Tuning the density of LiBr (rock salt) by share of Br replaced by I

To pin down the share of Br replaced by I at which LiBr (rock salt) had a density of 3.861 g/cm³, within 0.030 g/cm³, a series of LDA runs was made in Quantum ESPRESSO 7.5. Only a fixed set of settings was available for the simulations: 0, 25, 50, 75 and 100 %.

At 25 %, the starting point, the result was 4.033 g/cm³. Too high, and with only one point the direction was unknown. A second run at 0 % gave 3.854 g/cm³. That was close enough to 3.861 g/cm³, and the search ended after two runs.